For AlP (R-3m), the share of P replaced by As is varied until the density is within 0.07 g/cm³ of 2.83 g/cm³. The runs use LDA in CP2K 2026.2. Results can be obtained for 0, 25, 50, 75 and 100 %, and for no setting in between or beyond.

At 100 %, the first calculation gives 3.66 g/cm³. The first run used the setting at one end of the range. Its value was too high. Only settings on one side are left, so 75 % is next. It gives 3.36 g/cm³. Fitting a straight line to the last two results puts the target near 31 %. The run is made at 25 %, the nearest available setting, giving 2.71 g/cm³. Since the results at 25 % and 75 % bracket the target, 50 % is chosen next and gives 3.04 g/cm³. None of the available settings reaches 2.83 g/cm³ within the tolerance. The target lies between the results of the adjacent settings 25 % and 50 %, and 25 % is the closer of the two at 2.71 g/cm³. Linear interpolation gives an estimate of about 34 %.